Finding the biaxial strain in the (010) plane at which Al7InP4N4 (Cm) reaches a target volume per atom

The task is to bring the volume per atom of Al7InP4N4 (Cm) to 15.619 Å³, within 0.030 Å³, by changing the biaxial strain in the (010) plane. Each run is an LDA calculation in CP2K. We can only run the calculation at 0, +1, +2 and +3 %. No other settings are available.

We begin with 0 % and obtain 14.957 Å³. So far the result is too low. Because stretching a crystal usually gives it more volume, the next setting is +1 %. It gives 15.164 Å³.

We draw a straight line through the last two results. It meets the target near +3.2 %. We run at +3 %, the closest setting, and get 15.603 Å³. The value matches 15.619 Å³ within the tolerance, and no further run is needed.